Which biaxial strain in the (111) plane gives Cr6Cu2CN (Fm-3m) the wanted volume per atom

To find the biaxial strain in the (111) plane at which the volume per atom of Cr6Cu2CN (Fm-3m) is 10.708 Å³, within 0.020 Å³, I ran a series of calculations with PBEsol in the unnamed plane-wave code. Bear in mind that the calculations can be set up at 0, +1.2, +2.4 and +3.6 % and at no other settings.

To begin with I tried 0 %, which gave 10.614 Å³. Since the value was too low and stretching a crystal usually gives it more volume, the sensible next step was +2.4 %. It gave 10.835 Å³. On a straight line through the previous two points the target falls at about +1.0 %. Taking the nearest setting, +1.2 %, gave 10.719 Å³. This run, at +1.2 %, gave 10.719 Å³, which is close enough to 10.708 Å³, and so three runs were enough.